Suppose we need the lattice parameter a of GeSn4C3 (P-43m) to be 5.26 Å, to within 0.01 Å. At which share of Sn replaced by Ga does that happen? Calculations with PBE in VASP 6.6.1 can tell us. In this tutorial, the only settings we can run are 0, 6.25, 12.5 and 25 %.

Our first try is at 0 %, and it gives 5.38 Å. At this point the search has one direction open: the first run used an end setting and its value was too high. So 6.25 % is next, and it gives 5.35 Å.

Next, we draw a straight line through the last two points. It meets the target near 25.0 %, so we run at 25 %, the closest setting, and get 5.26 Å. Since this lies within the tolerance, no further runs are needed.